## Screening crystals that contain tin for a target band gap

We are given 10 crystals that contain tin and need one with a band gap of 5.81 eV, to within 0.10 eV. Candidates are calculated one by one using G0W0@PBEsol in VASP 6.6.1. Structural relaxation was not part of these runs: it had been done before with r2SCAN+rVV10.

We start from the mean atomic mass, which is known for all candidates:

```
candidate         mean atomic mass (u)
GeSnSeS (P2_1/m)                  75.6
Sn2TeSe (Pmn2_1)                 111.0
HfPt2SnS8 (P2/m)                  78.7
Ge2Sn2Se3S (Pm)                   81.5
GeSnSe2 (Pmn2_1)                  87.3
HfSnO3 (R-3)                      69.0
Sn4Se3S (Pm)                      93.0
SnPbTe2 (Amm2)                   145.3
GeSnTeSe (Pm)                     99.5
Ca2GeSnF8 (P4mm)                  35.3
```

Among crystals that contain tin, earlier results show that the band gap is mostly smaller where the mean atomic mass is higher. This rule guides the search.

We begin with GeSnSe2 and obtain 0.79 eV.

To bring the value up, the next candidate has a lower mean atomic mass: Ca2GeSnF8 (35.3 u). It returns 5.82 eV.

With this crystal the search ends after two runs.